Adjusting biaxial strain in the (11-20) plane to set the density of NaRhO2 (R-3m)

Calculations with PBEsol in VASP 6.6.1 were used to find the biaxial strain in the (11-20) plane at which the density of NaRhO2 (R-3m) came to 6.12 g/cm³, to within 0.01 g/cm³. Runs were available for 0, +1, +2 and +3 %, and only for these.

The first run, at +2 %, gave 5.95 g/cm³. 0 % was run next and gave 6.12 g/cm³. It lay on the side indicated by physics, since stretching a crystal usually lowers its density and the value so far had been too low. Since this met the target within the tolerance, the search was complete after two runs.